A wanted volume per atom for BaPb3 (R-3m), reached by changing the biaxial strain in the (0001) plane

The volume per atom of BaPb3 (R-3m) should reach 33.4 Å³ within 0.1 Å³. The biaxial strain in the (0001) plane is varied to find the point. Method: r2SCAN, program: VASP. The available settings are -1.6, -0.8, 0, +0.8 and +1.6 %. No others can be run.

The first run is at 0 %. It gives 34.2 Å³.
The result is too high. From physics, stretching a crystal usually gives it more volume. That points to -0.8 % as the next setting. -0.8 % gives 33.8 Å³.
By a straight line through the last two results, the target lies near -1.60 %. -1.6 % is the closest setting available. It yields 33.4 Å³.
This lies within the tolerance. The search ends.